# Searching molybdenum vacancies for a crystal with the defect formation energy I need

Out of 13 molybdenum vacancies, which one has a defect formation energy of 2.73 eV within 0.10 eV? Candidates are calculated one at a time with SevenNet-0 in SevenNet to answer this.

From earlier calculations, the maximum shift of a host atom of each candidate is already known:

```
candidate  crystal structure                                                                             defect  max. shift of a host atom (Å)
Ta2Mo2CN3               P3m1                                         Mo vacancy (next to 6 N), cell of 31 atoms                          0.321
TaV4Mo                 F-43m                                                       Mo vacancy, cell of 23 atoms                          0.020
MoSiC2                  P3m1                                         Mo vacancy (site 1 of 2), cell of 31 atoms                          0.119
Nb3MoN4                 Pmm2                                                       Mo vacancy, cell of 31 atoms                          0.149
WMo                     Cmmm                                                       Mo vacancy, cell of 31 atoms                          0.068
WMoB4                    R3m                                                       Mo vacancy, cell of 23 atoms                          0.166
OsMo3                  Pm-3n                                                       Mo vacancy, cell of 31 atoms                          0.088
NbMo3As4                  Pm  Mo vacancy (site 1 of 3), −1% biaxial strain in the (001) plane, cell of 31 atoms                          0.150
La2TiMoN4              P-6m2                                                       Mo vacancy, cell of 31 atoms                          0.239
PtIrMo6                 Pm-3                                                       Mo vacancy, cell of 31 atoms                          0.139
Nb3Mo5N8                Pmm2                                         Mo vacancy (site 4 of 4), cell of 31 atoms                          0.217
KAgMo2C2               P-6m2                                                       Mo vacancy, cell of 23 atoms                          0.200
MoTe2                      –                                                Mo vacancy, sheet, cell of 35 atoms                          0.187
```

For molybdenum vacancies, earlier results show that the defect formation energy is mostly lower where the maximum shift of a host atom is larger, so the search follows that trend.

The first candidate is the Mo vacancy in OsMo3, and its defect formation energy comes out at 2.42 eV. That is too low, so the next candidate should have a maximum shift of a host atom that is smaller: the Mo vacancy in WMo, with 0.068 Å. It gives 2.71 eV. That does it: the Mo vacancy in WMo gives 2.71 eV, found in two runs.